For GaGeBiSe4 (I-4m2), the pressure is sought that yields a lattice parameter a of 5.663 Å, with a tolerance of 0.007 Å. Answers are obtained from PBE calculations carried out with the unnamed code. The available runs are restricted to settings of 0, 1, 2, 3 and 4 GPa.

The search starts at 0 GPa and returns 5.719 Å.

The value obtained so far is too high. Since pressure usually shortens the lattice parameters, the next run used 1 GPa, which gave 5.684 Å.

The straight line through the preceding two runs meets the target at roughly 1.6 GPa. At the nearest available setting, 2 GPa, the result is 5.651 Å.

No available setting meets the target of 5.663 Å within the tolerance. The adjacent settings 1 GPa and 2 GPa bracket it, and the nearer result is that of 2 GPa, namely 5.651 Å. A straight line between the two results would reach the target near 1.6 GPa.